This search covers 8 films with (010) faces. It seeks an electron affinity of 2.460 eV (tolerance 0.080 eV) and calculates it with PBEsol in VASP 6.6.1 for one candidate at a time. Structural relaxation used a different method, r2SCAN. Earlier calculations give the following band gap for the candidates.

```
candidate        crystal structure    film  band gap (eV)
Pb5Se2S3(010)                 Immm   9.2 Å           0.86
Sc2InN3(010)                  Immm   9.2 Å           1.13
CaCl2(010)                    Pnnm   6.5 Å           5.30
Al6SbAs3P2(010)                 Cm  12.1 Å           1.36
B4PN3(010)                      Cm   6.8 Å           1.12
Al2GaAs3(010)                 Imm2   6.1 Å           0.34
AlBN2(010)                  Pmc2_1  10.1 Å           2.19
HfTiS4(010)                     Pc  18.6 Å           0.65
```

Earlier results for films with (010) faces show that those with a larger band gap mostly have a smaller electron affinity. This guides the choice here.

1. For Al6SbAs3P2(010), the first candidate, the result is 3.895 eV.
2. Too high, so next is AlBN2(010), with its larger band gap (2.19 eV). It comes out at 3.124 eV.
3. The result exceeds the target, so the search moves to a larger band gap: CaCl2(010) (5.30 eV) yields 2.428 eV.

This crystal is the one looked for, found after three runs.